For TaAl10W (P312), we search for the strain along [11-20] under uniaxial stress that brings the transverse strain to −0.6 % within 0.1 %. Each run is a SevenNet-l3i5 calculation in SevenNet 0.13.0. Keep in mind that calculations can be run only at -2.4, -1.2, +1.2 and +2.4 %, so the answer has to be one of these settings.

Our starting point is +2.4 %, which gives −0.9 %. The result so far is too low, and a crystal that is stretched in one direction usually shrinks across it. On that basis the search continues with +1.2 %, which returns −0.4 %. Neither +1.2 % nor +2.4 % gives a result within the tolerance, although the target of −0.6 % lies between them and they are adjacent among the available settings. The closer of the two is +1.2 %, with −0.4 %. Drawing a straight line between their results gives an estimate of about +1.7 % for the target.